# Search over the strain along [0001] under uniaxial stress for a target band gap of Sc2GaInO6 (R3)

We searched for the strain along [0001] under uniaxial stress that brought the band gap of Sc2GaInO6 (R3) to 3.279 eV, within 0.005 eV, using PBE calculations performed with SIESTA. The geometries used here were taken from earlier relaxations with PBEsol. The grid of settings comprised -3, -2, -1 and 0 % only.

A first calculation was made at 0 % and gave 3.373 eV.

The starting run was made at the end of the available range, and its value was too high. Only settings on one side were left, and -2 % was tried next. It gave 3.321 eV.

From the last two points, a linear estimate put the target at roughly -3.6 %. The closest setting, -3 %, was used next and gave 3.277 eV.

This agreed with the target of 3.279 eV within the tolerance, and no more runs were needed after three runs.